Biaxial strain in the plane normal to [001] required for a target band gap of GaAs (zinc blende)

Calculations with LDA in the unnamed code determine the biaxial strain in the plane normal to [001] at which the band gap of GaAs (zinc blende) comes to 0.10 eV, within 0.03 eV. The accessible settings are limited to -3, -2.5, -2, -1.5, -1, -0.5, 0, +0.5, +1, +1.5, +2, +2.5 and +3 %.

First run: +2 %, with 0.18 eV.
The result exceeds the target, and one run cannot show the way, so a run at +0.5 % follows. It yields 0.41 eV.
The last two runs, joined by a straight line, reach the target at about +2.52 %. The run at +2.5 %, the nearest setting, yields 0.11 eV.
The target 0.10 eV is met within the tolerance, which ends the search after three runs.